Tuning the minimum direct gap of Al2GaAs2P (P3m1) by pressure

For Al2GaAs2P (P3m1), the pressure is varied until the minimum direct gap comes to 1.692 eV within 0.020 eV. Method: PBEsol, program: SIESTA 5.4.2. No settings other than 0, 1.5, 3, 4.5 and 6 GPa can be run.

A first run at 0 GPa gives 1.440 eV. Since the first run, at the outermost setting, came out too low, the search is confined to the settings on one side of it. The next run, at 3 GPa, gave 1.653 eV. Further in the same direction, at 6 GPa, a value of 1.826 eV is found. Since the target falls between the values at 3 GPa and 6 GPa, a run at 4.5 GPa follows. Result: 1.743 eV. No available setting reaches 1.692 eV within the tolerance. The target falls between the results at 3 GPa and 4.5 GPa, two neighbouring settings. Of these, 3 GPa is closer, with 1.653 eV. A linear estimate between the two results places the target at about 3.6 GPa.

The runs are summarised in the following table, in order of execution.

| pressure (GPa) | minimum direct gap (eV) |
|---|---|
| 0 | 1.440 |
| 3 | 1.653 |
| 6 | 1.826 |
| 4.5 | 1.743 |